## Looking through crystals that contain hafnium for the right Debye temperature

The question was which of 9 crystals that contain hafnium had a Debye temperature of 401.68 K, within 20.00 K. We calculated the Debye temperature one candidate at a time, with PBEsol in VASP.

Earlier calculations had already given us the volume per atom of all the candidates. They are listed here.

| candidate | structure | volume per atom (Å³) |
|---|---|---|
| CsRbHfI6 | F-43m | 42.0 |
| HfTaNbC3 | I4mm | 11.3 |
| HfPt | CsCl type | 17.8 |
| HfNiSi | half-Heusler | 15.6 |
| HfTiPb2O6 | Fm-3m | 12.9 |
| HfSnSe | P4/nmm | 21.0 |
| ZrHfN2 | Pmmn | 11.6 |
| ZrHfO4 | I-4m2 | 14.0 |
| Hf3GeO8 | R-3 | 10.6 |

The choice was guided by earlier results for crystals that contain hafnium, where those with a larger volume per atom mostly had a lower Debye temperature.

1. Our first calculation was for ZrHfN2 and gave a Debye temperature of 576.58 K.
2. With the result above the target, we chose HfSnSe, which had a larger volume per atom at 21.0 Å³, and got 285.51 K.
3. From the last two results, a straight line gave about 17.2 Å³ as the volume per atom to aim for. Among the remaining crystals HfPt was closest, at 17.8 Å³, and it gave 178.43 K.
4. Against the rule, HfPt ended up further from the target, a reminder that volume per atom was not everything. We carried on. With the result below the target, we chose HfTiPb2O6, which had a smaller volume per atom at 12.9 Å³, and got 401.82 K.

So this crystal was the one, and the search ended.